This section looks for the pressure that brings the lattice parameter a of Fe2NiSi (F-43m) to 5.5401 Å within 0.0080 Å. Each run is a PET-OMat-S calculation in UPET. You can pick from 0, 5, 10, 15 and 20 GPa, and no other settings are possible for the runs.

The first run, at 0 GPa, gives 5.6351 Å. A value that is too high has to be corrected, and because pressure usually shortens the lattice parameters, the correction means going to 5 GPa. That run gives 5.5876 Å. From the last two runs, a linear estimate puts the target at roughly 10.0 GPa. We run at 10 GPa, as close as we can get, and obtain 5.5444 Å. The result lies within the tolerance, which completes the search.